**Candidates for a target maximum zone-centre phonon frequency without LO shift among crystals of space group P-6m2**

Question: which of 11 crystals of space group P-6m2 has a maximum zone-centre phonon frequency without LO shift of 671.2 cm⁻¹, within 20.0 cm⁻¹? The maximum zone-centre phonon frequency without LO shift is calculated with optB88-vdW in SIESTA 5.4.2, one candidate at a time. Known mean atomic mass of the candidates:

<table>
<tr><th>candidate</th><th>mean atomic mass (u)</th></tr>
<tr><td>TaNbN2</td><td>75.5</td></tr>
<tr><td>WMoTe4</td><td>131.7</td></tr>
<tr><td>TaCrS4</td><td>60.2</td></tr>
<tr><td>InBN2</td><td>38.4</td></tr>
<tr><td>TaWN2</td><td>98.2</td></tr>
<tr><td>WSO</td><td>77.3</td></tr>
<tr><td>B2PN</td><td>16.7</td></tr>
<tr><td>GaInS2</td><td>62.2</td></tr>
<tr><td>WSeO</td><td>92.9</td></tr>
<tr><td>WMoSe4</td><td>99.3</td></tr>
<tr><td>WMoO4</td><td>57.3</td></tr>
</table>

Earlier results for crystals of space group P-6m2 show that those with a higher mean atomic mass mostly have a lower maximum zone-centre phonon frequency without LO shift. This guides the choice of candidates.

Starting with B2PN gives 1329.6 cm⁻¹. The value is above the target. The next candidate, WSO, has a higher mean atomic mass (77.3 u) and gives 670.1 cm⁻¹. This is within the tolerance of the target, so this crystal is the one sought.